# Finding the biaxial strain in its plane that gives CrBrO (single layer) a chosen mean nearest-neighbour distance

At what biaxial strain in its plane does the mean nearest-neighbour distance of CrBrO (single layer) reach 2.13 Å, within 0.01 Å? We answer this with calculations using PBEsol in VASP 6.6.1. Only the following settings are available for runs: -3, -1.5, 0, +1.5 and +3 %.

The first run, at +3 %, gives 2.17 Å. The value so far is too high. Since stretching a crystal usually moves its atoms apart, the next setting should be +1.5 %. The run at +1.5 % gives 2.15 Å.

The linear estimate from the last two runs is about 0.0 %. The nearest setting we can use is 0 %, and it yields 2.13 Å. The value falls within the tolerance, so no further runs are needed. In all, the search took three runs.

Here is the full list of runs from this exercise, kept in the order of calculation.

```
strain (%)  mean nearest-neighbour distance (Å)
3                                          2.17
1.5                                        2.15
0                                          2.13
```